The question: at which pressure does the volume per atom of Cs2InAuBr6 (Fm-3m) reach 33.8 Å³, within 0.1 Å³? We answer it with PET-OMat-S calculations in UPET 0.3.1. Runs are possible only at 0, 0.5, 1 and 2 GPa.

First run: 0 GPa. Result: 35.0 Å³.

We try 1 GPa next, because the value is too high and pressure lowers the volume per atom. The run gives 33.8 Å³.

This is within the tolerance. The search ends after two runs.